Finding the biaxial strain in the (001) plane that gives Ba4AlSn3 (Pmm2) a target mean nearest-neighbour distance

The target here is a mean nearest-neighbour distance of 3.3592 Å for Ba4AlSn3 (Pmm2), accepted within 0.0030 Å. Runs at different values of the biaxial strain in the (001) plane are calculated with RPBE in SIESTA 5.4.2 until one meets it. Calculations are possible at 0, +1.2, +2.4 and +3.6 %. Settings in between these values are not covered.

The search starts at 0 %, where the result is 3.3323 Å.
Because stretching a crystal usually moves its atoms apart, and the value so far is too low, the workflow moves to +2.4 %. This run gives 3.3815 Å.
A linear estimate from the last two results places the target near +1.3 %. The next run is therefore at +1.2 %, the closest setting available, and it gives 3.3606 Å.
With this result inside the tolerance, the workflow stops, having used three runs in total.